Picking one of the crystals that contain zirconium by its volume per atom

The goal is a volume per atom of 22.149 Å³, within 0.400 Å³, among 15 crystals that contain zirconium. The candidates are calculated one by one with PBE in VASP 6.6.1.

We already have the mean atomic mass for all candidates, and it is listed here.

| candidate | structure | mean atomic mass (u) |
|---|---|---|
| PbZrO3 | I4/m | 69.28 |
| ZrHf2SiO8 | I-4m2 | 50.36 |
| Zr2Co4Si5 | Ibam | 50.78 |
| ZrNbPb2O6 | Pmm2 | 69.45 |
| Zr3VN4 | Cmmm | 47.58 |
| BaZrAl2O6 | Imm2 | 37.85 |
| Zr8C7N | Fm-3m | 51.74 |
| Zr3MnFe8 | R3m | 64.61 |
| Zr3Hf2Se10 | C2/m | 94.69 |
| BaSrZrTiO6 | F-43m | 46.00 |
| ZrWS2 | Pmm2 | 84.80 |
| ZrCoRe | Amm2 | 112.12 |
| ZrHfTiMoSi8 | P2 | 53.18 |
| Zr2GeSn2C3 | Cmm2 | 66.07 |
| Zr2HfIn | Heusler | 118.94 |

Since earlier results for crystals that contain zirconium show that those with a higher mean atomic mass mostly have a larger volume per atom, we let the mean atomic mass guide which candidate comes next.

For Zr2GeSn2C3, the first candidate, the calculation yields 19.355 Å³.

Below target. The next choice is ZrWS2, with a higher mean atomic mass of 84.80 u. Its result is 16.060 Å³.

For ZrWS2 the result went away from the target despite its mean atomic mass, a reminder that the rule of thumb is only rough. The search continues. Because the result is too low, we choose Zr2HfIn next, whose mean atomic mass of 118.94 u is higher. Its value is 22.218 Å³.

With this result the search is complete, as this crystal is the one we set out to find.